We search among 11 crystals of four elements for one whose band gap equals 2.75 eV to within 0.10 eV. Each candidate is calculated in turn, using PBEsol in VASP 6.6.1. Earlier calculations give the formation energy of each candidate, and these values are listed in the table below.

```
candidate	formation energy (eV/atom)
ScCN2F (Cmcm)	-1.567
Li3TaSe3S (R3m)	-1.018
ScZrTaV (Pmm2)	0.270
Si2SnS2O4 (P1)	-1.783
Hf2Fe4SnC (P4/mmm)	0.300
AlB2SbP2 (P3m1)	0.016
CdPb2Se2S (Immm)	-0.510
KAsCO (R3m)	-0.446
AlAgTeS (P1)	-0.486
AlGa2BN4 (Amm2)	-0.796
MnCo2NiB4 (Pm)	-0.448
```

In earlier results for crystals of four elements, a higher formation energy has mostly been accompanied by a smaller band gap. We use this trend to decide which of the candidates to examine.

1. The search begins with Hf2Fe4SnC, which yields 0.00 eV.
2. Because the last value is too low, the next candidate should have a lower formation energy. Li3TaSe3S, at −1.018 eV/atom, is chosen and yields 2.69 eV.

This is within the tolerance around the target of 2.75 eV, so the crystal sought has been found.